Which of the crystals that contain germanium comes closest to a target density?

We look for a crystal with a density of 3.59 g/cm³, give or take 0.08 g/cm³, among 9 crystals that contain germanium. The calculations use Tersoff in LAMMPS 22 Jul 2025 and are done for one candidate at a time. To guide the search, we use the mean atomic mass of each candidate, which is already available:

| candidate | mean atomic mass (u) |
|---|---|
| SiGe7 (C2/m) | 67 |
| SiGe2 (Imm2) | 58 |
| Si4Ge (R3m) | 37 |
| SiGe (Iba2) | 50 |
| Si7Ge (P-4m2) | 34 |
| Si5Ge3 (Pmm2) | 45 |
| SiGe5 (I-4m2) | 65 |
| SiGe (I2_12_12_1) | 50 |
| Si5Ge3 (Pm) | 45 |

Among crystals that contain germanium, a higher mean atomic mass mostly goes with a higher density, according to earlier results. This helps us choose the next candidate. For the first candidate, SiGe (I2_12_12_1), we obtain a density of 3.93 g/cm³. Too high. We therefore choose Si5Ge3 (Pm), whose mean atomic mass is lower (45 u), and find 3.55 g/cm³. This is the crystal we were looking for, so the search ends after two runs.